## Matching a set volume per atom across crystals with the rock-salt structure

This entry searches 12 crystals with the rock-salt structure for a volume per atom of 26.19 Å³. A deviation of 0.70 Å³ is accepted. Each candidate is calculated in turn with revPBE+D4 in the unnamed code.

The following table lists each candidate with its mean atomic mass.

| candidate | mean atomic mass (u) |
|---|---|
| PbS | 119.6 |
| FeO | 35.9 |
| MgO | 20.2 |
| MnS | 43.5 |
| SnSe | 98.8 |
| TaN | 97.5 |
| HfC | 95.3 |
| CdO | 64.2 |
| ZrC | 51.6 |
| NiO | 37.3 |
| AlN | 20.5 |
| PbSe | 143.1 |

For crystals with the rock-salt structure, the mean atomic mass and the volume per atom tend to rise together. A higher mean atomic mass usually means a larger volume per atom. The search uses this pattern.

First, PbSe is calculated. It gives 28.85 Å³. The value is too high. The search moves to a lower mean atomic mass. For PbS, with 119.6 u, the result is 26.19 Å³. This result meets the target of 26.19 Å³. The search ends with this crystal.